So here's the problem: for Hf2GeSnO8 (Immm), what strain along [100] under uniaxial stress gives a volume per atom of 11.781 Å³, to within 0.010 Å³? We'll work it out with PBEsol calculations in GPAW 26.7.0. We can only run the calculation at a fixed set of settings, namely -2.4, -1.2, 0, +1.2 and +2.4 %.

So first we try −1.2 %. That gives 11.637 Å³. The current value is too low. It is known that stretching a crystal usually gives it more volume. Following that, the next setting is 0 %, with a result of 11.686 Å³. If we draw a straight line through the last two runs, it reaches the target at about +2.3 %. The nearest setting we can use is +2.4 %, and that gives 11.779 Å³. This result is within the tolerance, which ends the search.